We search 12 crystals of the NiAs type for one with a lattice parameter a of 4.18 Å, give or take 0.04 Å, running LAK in VASP for one candidate at a time. The mean atomic mass is already known for every candidate:

| candidate | mean atomic mass (u) |
|---|---|
| ScN | 29.5 |
| HfN | 96.2 |
| PtSn | 156.9 |
| AlP | 29.0 |
| NiB | 34.8 |
| GaAs | 72.3 |
| CoSn | 88.8 |
| GeSn | 95.7 |
| ZrS | 61.6 |
| PtSb | 158.4 |
| MoC | 54.0 |
| AlAs | 51.0 |

Within crystals of the NiAs type, earlier results show that a higher mean atomic mass mostly means a larger lattice parameter a. The search relies on this rule for these crystals only.

The calculation for ZrS, our first pick, gives 3.44 Å. The result lies below the target. Next is PtSn, whose mean atomic mass is higher (156.9 u), and it yields 4.19 Å. That matches 4.18 Å, and the search ends with this crystal after two runs.